In this example we had 14 crystals that contain magnesium and wanted to find one with an elastic constant C33 of 29.8 GPa, within 7.0 GPa. We calculated the elastic constant C33 with r2SCAN in the unnamed code, one candidate at a time.

We began by looking up the mean nearest-neighbour distance of each candidate, which earlier calculations had already provided. These values are collected here.

```
candidate   structure  mean nearest-neighbour distance (Å)
Mg2SiSnN4         I-4                                1.882
MgSiAs2         I-42d                                2.424
MgSiN2          I-42d                                1.836
MgGa2Te4          I-4                                2.663
Mg6Se5S            R3                                2.525
YMgAg           P-62m                                2.923
LiMgC12        P6/mmm                                1.566
MgCd5Se3S3       P3m1                                2.561
MgZn5Te5S        P3m1                                2.583
MgGaInSe4         R3m                                2.524
LiMgSb         P4/nmm                                2.818
RbMgBi         P4/nmm                                3.262
MgSiO3            R-3                                1.810
Mg3TeS2          P3m1                                2.502
```

Our choice was guided by earlier results for crystals that contain magnesium. In those, a larger mean nearest-neighbour distance had mostly come with a lower elastic constant C33.

1. Our first calculation was for LiMgSb, which gave 75.5 GPa.
2. Too high. We moved to a crystal with a larger mean nearest-neighbour distance and chose YMgAg, at 2.923 Å. Its result was 74.6 GPa.
3. This was too high, so next we chose a crystal with a larger mean nearest-neighbour distance: RbMgBi, whose mean nearest-neighbour distance is 3.262 Å. It gave 28.6 GPa.

This crystal met the target of 29.8 GPa within the tolerance, so we stopped.